Question: which of 11 crystals that contain antimony has an elastic constant C11 of 57.46 GPa, within 5.00 GPa? We calculate the elastic constant C11 with r2SCAN in VASP, one candidate at a time. Known volumes per atom of the candidates, from earlier calculations:

| candidate | volume per atom (Å³) |
|---|---|
| Al2SbAs (P3m1) | 26.11 |
| CdSiSb2 (I-42d) | 30.40 |
| Sn2SbCl (P-6m2) | 30.58 |
| YPtSb (half-Heusler) | 23.80 |
| AlBSbP (P3m1) | 19.53 |
| B2SbAs (R3m) | 15.95 |
| Al2GaSbAs2 (P3m1) | 25.01 |
| InBSbP (R3m) | 21.92 |
| MgNi2Sb (Heusler) | 14.26 |
| Ga4SbAs3 (P6_3mc) | 24.23 |
| ScPdSb (half-Heusler) | 21.32 |

Earlier results for crystals that contain antimony show that those with a larger volume per atom mostly have a lower elastic constant C11. That guides the choice here.

1. First candidate: Al2GaSbAs2. Its elastic constant C11 comes out at 122.98 GPa.
2. Too high, so we go to a larger volume per atom: Sn2SbCl (30.58 Å³), which gives 54.75 GPa.

This crystal meets the condition, and the search ends here.